For Rh (fcc) we search for the thickness of a film with (001) faces that gives a mean nearest-neighbour distance of 2.669 Å within 0.001 Å. Each run is a PBE calculation in VASP. Calculations can be done at 5.7, 7.7, 9.6 and 11.5 Å, and at no other setting.

A first calculation at 5.7 Å yields 2.654 Å.

With the first run at an end of the range and its value too low, there is just one side left to search. Next in line is 9.6 Å, giving 2.659 Å.

The value moved toward the target but did not reach it, so we push on to 11.5 Å. The result is 2.669 Å.

This is close enough to the target of 2.669 Å, and the search stops after three runs.

To keep the record complete, every run described above appears in the table below, earliest first.

| thickness (Å) | mean nearest-neighbour distance (Å) |
|---|---|
| 5.7 | 2.654 |
| 9.6 | 2.659 |
| 11.5 | 2.669 |